# Going through crystals that contain antimony to match a mean nearest-neighbour distance

Let's search 11 crystals that contain antimony for one whose mean nearest-neighbour distance comes to 2.52 Å, within 0.02 Å, calculating one candidate at a time with PBEsol in VASP.

Already known for each candidate is its mean atomic mass, shown below.

| candidate | structure | mean atomic mass (u) |
|---|---|---|
| Ga3SbAs2 | Imm2 | 80 |
| Ga2In2Sb3As | Pmm2 | 101 |
| La4SbP3 | Pm-3m | 96 |
| Al2In3Sb5 | I-4m2 | 101 |
| In2B4Sb5N | P3m1 | 75 |
| Al3Ga3Sb5P | Cm | 77 |
| Be2GeSnSb4 | I-4 | 87 |
| AlGa7Sb4As4 | Pm | 81 |
| AlIn2Sb2As | I-4m2 | 96 |
| Hg3SbP | Pmm2 | 151 |
| Ba2LaSbO6 | C2/m | 63 |

Here is what guides the choice: among crystals that contain antimony, a higher mean atomic mass mostly goes with a larger mean nearest-neighbour distance, going by earlier results.

We start with In2B4Sb5N, whose mean nearest-neighbour distance comes out as 2.24 Å. The result lies below the target. The next candidate therefore has a higher mean atomic mass, namely Ga2In2Sb3As at 101 u, and gives 2.62 Å. That is too high, so a crystal with a lower mean atomic mass comes next: Be2GeSnSb4, with a mean atomic mass of 87 u. It gives 2.51 Å. So this is the crystal we were looking for.